A wanted shear modulus for TiB2 (P6/mmm) by adjusting the share of Ti replaced by Nb

The aim is the share of Ti replaced by Nb at which TiB2 (P6/mmm) has a shear modulus of 247 GPa, to within 3 GPa. Calculations use PET-OMAD-S in UPET. Runs are restricted to 0, 33.3, 66.7 and 100 %, and the search is confined to these settings.

At 100 %, the first calculation gives 184 GPa. The opening run, at the extreme setting, gave a value below the target. That leaves settings on a single side, and 66.7 % came next, with a result of 207 GPa. A straight line through the last two runs reaches the target at about 9 %. The nearest available setting, 0 %, gives 248 GPa. That result is within the tolerance, and the search stops after three runs.